## A worked example: biaxial strain in the (001) plane and the minimum direct gap of KLaTi2O6 (P4/mmm)

For KLaTi2O6 (P4/mmm), we look for the biaxial strain in the (001) plane that gives a minimum direct gap of 2.05 eV (within 0.01 eV). Calculations with PBEsol in VASP 6.6.1 will tell us. Keep in mind that we cannot pick any setting we like. Runs exist for -2.4, -1.2, 0, +1.2 and +2.4 % and nothing else.

Run one, at 0 %, gives 2.02 eV. That is too low. One run does not tell us which way to go. So we make a second run, at +2.4 %. It gives 1.95 eV. A linear estimate from the last two runs puts the target near -1.0 %. We take the closest setting we have, -1.2 %. The result is 2.05 eV. This is within the tolerance, and the search ends. In total we made three runs.

All runs are collected in the following table. They appear in the order in which they were done.

| strain (%) | minimum direct gap (eV) |
|---|---|
| 0 | 2.02 |
| 2.4 | 1.95 |
| -1.2 | 2.05 |